The question is at which pressure the lattice parameter a of Ru (hcp) reaches 2.6555 Å, within 0.0010 Å. We answer it with LDA calculations in GPAW. The settings we can actually compute are 0, 3, 6 and 9 GPa, and no others.

The first run, at 0 GPa, gives 2.6700 Å. So far the result is too high. The physics helps here: pressure usually shortens the lattice parameters. Following that, we run 3 GPa and obtain 2.6624 Å. A linear estimate through the last two runs points to about 5.7 GPa. We run the nearest setting, 6 GPa, and obtain 2.6551 Å. The result matches 2.6555 Å within the tolerance, which ends the search after three runs.